This report follows a search among 11 crystals that contain rubidium. The target is a minimum direct gap of 4.284 eV within 0.300 eV, and we calculate each candidate with HSE06@PBE in GPAW. The crystal structures come from an earlier relaxation with PBEsol.

Below, we list the mean atomic mass of each candidate, available before the search.

```
candidate            mean atomic mass (u)
Rb2YTe2F (Cmmm)                      89.0
RbLiF2 (C2/c)                        32.6
Rb2S (Pnma)                          67.7
RbInH4 (I-4m2)                       34.1
Rb4PdPtC4 (C2/m)                     69.1
Rb2Zr2Au2PN3 (Fmm2)                  82.0
CsRbF2 (P4/mmm)                      64.1
RbLiTaNbO6 (R3m)                     46.2
CsRbO2 (Imm2)                        62.6
RbLaSn2O6 (P4/mmm)                   55.8
Rb2SnPbI6 (P4/mmm)                  125.8
```

The choice follows a trend from earlier results for crystals that contain rubidium: where the mean atomic mass is higher, the minimum direct gap is mostly smaller. The first candidate is CsRbO2, and its minimum direct gap comes out at 3.535 eV. The result is too low, so we move to a crystal with a lower mean atomic mass: RbLaSn2O6, with 55.8 u. It gives 3.463 eV. Against the rule of thumb, RbLaSn2O6 takes us further from the target. The mean atomic mass is clearly not all that counts, and we go on. We are below the target and move to a lower mean atomic mass: RbLiTaNbO6, at 46.2 u, yields 4.253 eV. This crystal is the one the search looks for, so it ends here.